**A step-by-step screen of crystals that contain silicon for a wanted volume per atom**

Our question is which of 8 crystals that contain silicon has a volume per atom of 15.730 Å³, allowing a tolerance of 0.300 Å³. We calculate the volume per atom with rev-vdW-DF2 in CP2K, one candidate after another. For each candidate the mean atomic mass is known in advance, as the following table shows.

| candidate | structure | mean atomic mass (u) |
|---|---|---|
| SiO2 | P6_422 | 20.0 |
| Hf2TaSi2Ge4 | C222 | 98.3 |
| HfSi5N8 | I-4 | 30.8 |
| WSiO5 | Pm | 41.7 |
| SiGe2C | P-6m2 | 46.3 |
| TiNbSi | P-62m | 56.3 |
| SiSe2 | Ibam | 62.0 |
| SiGe3C4 | P3m1 | 36.8 |

To choose among the candidates, we rely on earlier results for crystals that contain silicon. In those, a higher mean atomic mass has mostly been accompanied by a larger volume per atom.

Our first choice is SiO2. Its volume per atom turns out to be 13.832 Å³. The result is too low. Following our rule, we turn to HfSi5N8, which has a higher mean atomic mass of 30.8 u, and obtain 10.592 Å³. The result for HfSi5N8 has moved away from the target, against our rule of thumb, which shows that the mean atomic mass is not all that matters. We continue the search from here. Since the result is too low, the next candidate should have a higher mean atomic mass. TiNbSi, at 56.3 u, gives 15.871 Å³. This crystal therefore meets the target of 15.730 Å³ within the tolerance, and the search stops after three runs.